Which strain along [001] under uniaxial stress gives HfTiO4 (I-4m2) the volume per atom we want?

The task is to find the strain along [001] under uniaxial stress at which HfTiO4 (I-4m2) has a volume per atom of 12.52 Å³, within 0.01 Å³, using PET-OMAD-S calculations in UPET 0.3.1. Not every setting is open to calculation. Runs can be carried out at -1, 0, +1 and +2 % only.

The first run, at 0 %, gives 12.57 Å³.

It is well established that stretching a crystal usually gives it more volume. Given that the current value is too high, -1 % is the natural next choice, and it yields 12.52 Å³. That is within the tolerance, so the search ends after two runs.